The question is which strain along [1-100] under uniaxial stress brings the Fermi velocity of MoN (WC type) to 6.191 ×10⁵ m/s within 0.010 ×10⁵ m/s. I calculate this with PBE in Quantum ESPRESSO. Runs were possible only at -2, -1, 0, +1 and +2 %, so the answer is limited to these settings.

I start at +1 %, which gives 6.073 ×10⁵ m/s.

The result lies below the target, but the direction is not yet clear from one run, so I try -1 %. That gives 6.186 ×10⁵ m/s. This falls within the tolerance, so I ended the search.